## Which of the crystals of two elements has the Debye temperature we want

Let's search 10 crystals of two elements for one whose Debye temperature comes to 364.83 K, within 20.00 K, calculating one candidate at a time with r2SCAN+rVV10 in the unnamed plane-wave code.

From earlier calculations we already know the mean nearest-neighbour distance of each candidate:

| candidate | structure | mean nearest-neighbour distance (Å) |
|---|---|---|
| Ge3Sn | P-4m2 | 2.519 |
| SiGe | Imm2 | 2.371 |
| RuSb2 | Pnnm | 2.635 |
| CaPd5 | P6/mmm | 2.716 |
| InNi | CsCl type | 2.685 |
| NbCo2 | cubic Laves | 2.489 |
| TiC | rock salt | 2.160 |
| ZnO | wurtzite | 1.964 |
| BaO2 | I4/mmm | 1.875 |
| WB2 | P6_3/mmc | 1.934 |

Because earlier results for crystals of two elements show a larger mean nearest-neighbour distance mostly paired with a lower Debye temperature, the mean nearest-neighbour distance guides which candidate to try.

The search opens with WB2, with a Debye temperature of 687.35 K.

The result exceeds the target, and the search turns to a larger mean nearest-neighbour distance. The choice is NbCo2, at 2.489 Å, which yields 538.76 K.

The value is too high. A crystal with a larger mean nearest-neighbour distance is taken next, CaPd5 (2.716 Å), and gives 324.14 K.

A linear estimate from the last two results suggests a mean nearest-neighbour distance of roughly 2.673 Å. The nearest remaining candidate is InNi, with 2.685 Å, and it gives 302.34 K.

Here the rule of thumb fails, since InNi ends up further from the target, so something besides the mean nearest-neighbour distance plays a part. The next candidate, RuSb2, has a smaller mean nearest-neighbour distance of 2.635 Å and gives 377.95 K.

So this is the crystal we were looking for.